The goal is a volume per atom of 10.72 Å³ for TaVC2 (P-6), within 0.02 Å³. We vary the share of V replaced by Cr and calculate each setting with PET-OMat-S in UPET 0.3.1. The workflow accepts only 0, 33.3, 66.7 and 100 % as settings, so the answer has to come from this list.

Starting at 0 %, we obtain 11.02 Å³. We begin at the edge of the range and get a value that is too high. This leaves one direction open, so we continue with 66.7 % and obtain 10.73 Å³. That is within the tolerance, so no further runs are needed.